At which pressure does Al4SbAsP2 (Pmm2) reach a volume per atom of 22.841 Å³, within 0.090 Å³? PET-OMat-S calculations in UPET answer this. The available settings are 0, 1.5, 3 and 6 GPa, and no others.

The first run, at 1.5 GPa, gives 23.114 Å³.

Value too high. Since pressure lowers the volume per atom, next: 3 GPa, giving 22.670 Å³. Result: no setting found. 22.841 Å³ falls between the values for 1.5 GPa and 3 GPa. Closest: 3 GPa (22.670 Å³). Straight-line estimate: about 2.4 GPa.